The target was a defect formation energy of 1.27 eV, within 0.20 eV, among 10 point defects in crystals that contain nitrogen. Calculations used PBEsol in the unnamed plane-wave code, one candidate at a time. Each candidate's outward shift of the neighbours, as obtained in earlier calculations, is given in the following table.

```
candidate  crystal structure                                            defect  mean outward shift of neighbours (Å)
AlGaPN                   R3m                       P vacancy, cell of 27 atoms                                 -0.21
Ti6NO2                 P-31m                       O vacancy, cell of 26 atoms                                  0.03
MoN                   P6_3mc         N vacancy (site 1 of 2), cell of 31 atoms                                  0.04
Ti3CN2                  C2/m        Ti vacancy (site 1 of 4), cell of 35 atoms                                  0.08
NaLiAsPN4                I-4                      Li vacancy, cell of 31 atoms                                  0.08
ScAlN2                P4/mmm                      Al vacancy, cell of 63 atoms                                  0.24
CrMo3C2N2              P-6m2                 N-on-C antisite, cell of 32 atoms                                  0.00
AlN                        –                N vacancy, sheet, cell of 31 atoms                                 -0.12
NbVN2                    P-6  Nb-on-V antisite (site 2 of 3), cell of 36 atoms                                  0.04
ScAl2GaN4                 Pm        Al vacancy (site 2 of 2), cell of 31 atoms                                  0.25
```

Earlier data on point defects in crystals that contain nitrogen linked a larger outward shift of the neighbours with a higher defect formation energy in most cases. This relation, limited to point defects in crystals that contain nitrogen, directed the search.

First, the Ti vacancy in Ti3CN2 was calculated. Its defect formation energy came out as 4.63 eV. Since the value exceeded the target, the N vacancy in AlN was chosen for its smaller outward shift of the neighbours of -0.12 Å. Its result was 4.94 eV. The result for the N vacancy in AlN moved away from the target, against the rule of thumb, so the outward shift of the neighbours was not all that counted. The search continued. Since the value exceeded the target, the P vacancy in AlGaPN was chosen for its smaller outward shift of the neighbours of -0.21 Å. Its result was 1.36 eV. This was the crystal sought, and the search for 1.27 eV ended after three runs.